**Which of the crystals of space group Pmm2 that contain lead meets a set shear modulus**

Which of 14 crystals of space group Pmm2 that contain lead has a shear modulus of 9 GPa, within 2 GPa? To answer this, MACE-MPA-0 calculations in MACE were run for one candidate at a time.

For reference, the candidates' mean nearest-neighbour distances from earlier calculations were as follows.

| candidate | mean nearest-neighbour distance (Å) |
|---|---|
| Ba10Al10InPb | 3.19 |
| Mg2CdPb | 3.14 |
| Zn3Ni3Pb2 | 2.57 |
| Zr4Hf3Pb | 3.14 |
| ZrTiPb2O6 | 2.05 |
| GeSnPb3C3 | 2.33 |
| Ta3Nb3Pb2 | 2.74 |
| AlAg6Pb | 2.89 |
| CaTi2PbO6 | 1.97 |
| SnPbSeS | 2.90 |
| BaSn2PbO6 | 2.20 |
| Ge2SnPb3C2 | 2.43 |
| TiNbPb2O6 | 2.04 |
| MgPbSeS | 2.67 |

For crystals of space group Pmm2 that contain lead, earlier results indicated that the shear modulus was mostly lower when the mean nearest-neighbour distance was larger. Candidates were picked on that basis.

The first candidate was GeSnPb3C3, with a calculated shear modulus of 35 GPa.

Since the value exceeded the target, SnPbSeS was chosen for its larger mean nearest-neighbour distance of 2.90 Å. Its result was 13 GPa.

The result lay above the target. The next candidate, Mg2CdPb, had a larger mean nearest-neighbour distance (3.14 Å) and gave 8 GPa.

It matched 9 GPa within the tolerance, which identified it as the crystal looked for. The search took three runs.